## Finding the pressure that gives HfGeO4 (P-4m2) a chosen band gap

For HfGeO4 (P-4m2), we look for the pressure at which the band gap comes to 1.141 eV, within 0.020 eV. Each run is a calculation with LDA in GPAW. Before these calculations, the structures had been relaxed with another method, PBE. Calculations are available only at the following settings: 0, 4, 8 and 16 GPa.

The search begins at 0 GPa, where the result is 0.837 eV. Since the first run already sat at one end of the range of settings and its value was too low, the remaining candidates all lie on one side of it. Of these, 8 GPa comes next, and it gives 1.002 eV.

From a straight line through the two most recent results, the target lies at about 14.7 GPa. So the next run is at 16 GPa, the nearest available setting. It gives 1.154 eV. With this, the target of 1.141 eV is met within the tolerance, and the search is complete.

To summarize, the table that follows gives each run in turn, in the order in which they were made.

```
pressure (GPa),band gap (eV)
0,0.837
8,1.002
16,1.154
```